The question is which of 10 crystals of space group P3m1 has a density of 9.24 g/cm³, within 0.20 g/cm³. I calculated the density with LDA in CP2K, one candidate at a time. Known mean atomic mass for all candidates:

| candidate | mean atomic mass (u) |
|---|---|
| MgCdSeS | 62 |
| Zn5HgTeSe5 | 87 |
| Mg5HgS6 | 43 |
| Bi4SeS | 158 |
| Ni3Si5Bi | 58 |
| GeBi3SbTe7 | 143 |
| CuAgSn | 97 |
| Zn3PbS4 | 66 |
| InB3As2N2 | 41 |
| SiGe3C2 | 45 |

Earlier results for crystals of space group P3m1 show that a higher mean atomic mass mostly goes with a higher density, so that's a useful guide for picking the next candidate.

1. The first calculation is for Zn3PbS4. It gives 5.15 g/cm³.
2. That's below the target. Next is Bi4SeS, whose mean atomic mass is higher at 158 u, and it gives 9.12 g/cm³.

This crystal fits 9.24 g/cm³, which means the search is over after two runs.